To find a crystal among 13 crystals that contain tin whose minimum direct gap equals 4.14 eV within 0.10 eV, we calculated the minimum direct gap candidate by candidate using PBE0@PBE in GPAW. Structural relaxation had been carried out separately with PBEsol before the properties were computed.

The table below gives the known mean atomic mass for every candidate.

\begin{tabular}{lrr}
\hline
candidate & structure & mean atomic mass (u) \\
\hline
SrSnO3 & I4/mcm & 51 \\
ZnCd3Sn2O8 & Pm & 55 \\
SiGeSnN4 & Pm & 39 \\
ZrSn3S8 & R-3m & 59 \\
BaCa2Sn3O9 & P4/mmm & 48 \\
Na2SnPbI6 & P4/mmm & 113 \\
K4SnS4 & P-43m & 45 \\
K2SnBr6 & Fm-3m & 75 \\
Si2GeSn3N8 & Pm & 43 \\
Zn2SiSnO6 & R3 & 37 \\
Li8SnO6 & R-3 & 18 \\
Si3SnO8 & P2/m & 28 \\
HfSn3O8 & P2/m & 55 \\
\hline
\end{tabular}

The choice of candidates was guided by earlier results for crystals that contain tin, in which a higher mean atomic mass mostly goes together with a smaller minimum direct gap. The search started with BaCa2Sn3O9, whose minimum direct gap comes out as 4.70 eV. As the value lies above the target, the search continued with ZrSn3S8, which has a higher mean atomic mass of 59 u and gives 2.28 eV. A straight line through the last two results puts the target at a mean atomic mass of about 51 u. Of those left, SrSnO3 comes nearest (51 u), and it gives 4.24 eV. With agreement within the tolerance, this crystal is the one sought, found after three runs.